A crystal with a shear modulus of 82.42 GPa (tolerance 5.00 GPa) is sought among 12 crystals of three elements. Each candidate is calculated in turn, using PET-OMat-S in UPET.

For reference, the volume per atom of each candidate, known from previous calculations, is tabulated here.

| candidate | structure | volume per atom (Å³) |
|---|---|---|
| In5Bi2Sb3 | R3m | 38.04 |
| HfTiN2 | R3m | 13.48 |
| Zr8C3N5 | C2/m | 12.49 |
| Zr2AlN | P6_3/mmc | 16.58 |
| PtSn3Se8 | R-3m | 27.19 |
| Zr2Rh3Mo | R-3m | 17.02 |
| W3Mo2N5 | Amm2 | 10.28 |
| PdPtSi2 | Pmn2_1 | 15.21 |
| V2Al3As3 | R32 | 15.89 |
| NbV3O8 | P2/m | 11.04 |
| Al2CuIr | P6_3mc | 14.83 |
| Ti3MoSi4 | Pmmm | 14.64 |

In earlier results for crystals of three elements, the shear modulus is mostly lower where the volume per atom is larger. This was taken as a guide for the search among crystals of three elements.

1. Starting with NbV3O8, a shear modulus of 92.87 GPa is obtained.
2. The value exceeds the target. A larger volume per atom is chosen, that of HfTiN2 (13.48 Å³), giving 80.07 GPa.

The crystal sought is therefore this one. No further candidates were examined.